Finding a crystal with a chosen formation energy among crystals of space group P4mm

PBEsol calculations in VASP, one candidate at a time, are used to find which of 13 crystals of space group P4mm has a formation energy of -2.073 eV/atom to within 0.090 eV/atom. Earlier calculations give the mean nearest-neighbour distance of each candidate:

```
candidate	mean nearest-neighbour distance (Å)
AgBiO2	2.273
WMoO6	1.817
ReMoO6	1.838
V3InCu3Pd	2.588
BaYCrCuO5	2.048
TiAlCu2	2.529
SnPbO3	2.137
Li2Mg2CS	2.196
CrBiO3	2.009
Ta3SbS10	2.316
TiIr3Ru3Mo	2.679
Nb2CuAg	2.726
SrHfSb2Se2	2.850
```

Earlier results for crystals of space group P4mm show that those with a larger mean nearest-neighbour distance mostly have a higher formation energy. This guides the choice of the next candidate.

SnPbO3 is calculated first and gives -1.478 eV/atom. To bring the value down, WMoO6 is chosen for its smaller mean nearest-neighbour distance (1.817 Å). Result: -2.104 eV/atom. This crystal meets the target within the tolerance. The search stops here.